The task is to find the strain along [001] under uniaxial stress at which the maximum atomic spin moment of CdCoIrSi (P4mm) reaches 0.455 μB, within 0.004 μB. We answer it with PBEsol calculations in CP2K. Calculations are available only at -1, -0.5, 0, +0.5 and +1 %, so the answer has to be chosen from among these settings.

We begin at 0 % and obtain 0.421 μB. Since the result is too low and a single point gives no direction, a second run at -0.5 % is needed. It yields 0.443 μB. The linear estimate from the last two runs is about -0.77 %, so the next run is at the nearest available setting, -1 %. It gives 0.462 μB. The target of 0.455 μB lies between the results for -1 % and -0.5 %, which are neighbouring settings, yet neither result is within the tolerance. The closer of the two is -1 %, with 0.462 μB, and a straight line between the two results reaches the target at about -0.82 %.